We want the volume per atom of LaTaN2O (Fmmm) to come to 13.188 Å³, give or take 0.010 Å³, by changing the strain along [010] under uniaxial stress. Each run is a calculation with r2SCAN in VASP 6.6.1. Only the following settings are available for runs: -2, -1, 0, +1 and +2 %.

A first calculation at 0 % yields 13.151 Å³.

The value so far is too low. Since stretching a crystal usually gives it more volume, the next setting should be +2 %. The run at +2 % gives 13.294 Å³.

The target is enclosed by the runs at 0 % and +2 %, and the setting +1 % lies between them. There we find 13.222 Å³.

No setting meets the target of 13.188 Å³. Its value lies between the results for the neighbouring settings 0 % and +1 %, but both miss the tolerance. The nearer one is +1 %, which gives 13.222 Å³. Interpolating linearly between them, the target would be reached at about +0.5 %.